At what biaxial strain in the (0001) plane does YCuO2 (P6_3/mmc) get a density of 4.71 g/cm³, within 0.01 g/cm³? Calculations with BLYP in Quantum ESPRESSO answer that. Runs were only possible at -1, -0.5, 0, +0.5 and +1 %, so the answer is limited to those points.

I began at 0 % and got 4.74 g/cm³. The value so far is too high. Since stretching a crystal usually lowers its density, the next setting to try is +1 %, which gave 4.68 g/cm³.

A straight line through the last two runs reaches the target at about +0.50 %. The nearest available setting is +0.5 %, which gives 4.71 g/cm³. That matches 4.71 g/cm³ within tolerance, so the search is done.